# Which share of Sb replaced by P brings InSb (zinc blende) to the target Young's modulus?

The aim is to find the share of Sb replaced by P at which InSb (zinc blende) reaches a Young's modulus of 75.8 GPa, to within 1.0 GPa. We use MACE-MPA-0+D3(BJ) calculations, run in MACE. Calculations are only available at the following settings: 0, 25, 50, 75 and 100 %.

Our first run is at 25 % and gives 46.6 GPa. Too low so far. Since one run gives no direction, we add a run at 0 % and get 45.1 GPa. The direction was wrong. A run on the other side at 75 % gives 62.5 GPa. The last step went the right way but not far enough, so we go further, to 100 %. That gives 75.1 GPa. This meets the target of 75.8 GPa within the tolerance, so no further runs are needed.